## Which pressure gives Ba2LaRuO6 (R-3) the mean nearest-neighbour distance we want?

For Ba2LaRuO6 (R-3), the aim is a mean nearest-neighbour distance of 2.150 Å, within 0.001 Å. The question is what pressure gets there, and r2SCAN calculations in VASP answer it. Runs are possible at 0, 1.5, 3 and 4.5 GPa, and at no other settings.

The search opens at 0 GPa, with a result of 2.165 Å. The result so far is too high, and physics points the way: pressure usually brings the atoms closer together. Moving accordingly to 3 GPa gives 2.150 Å. With that, the target of 2.150 Å is met within the tolerance after two runs.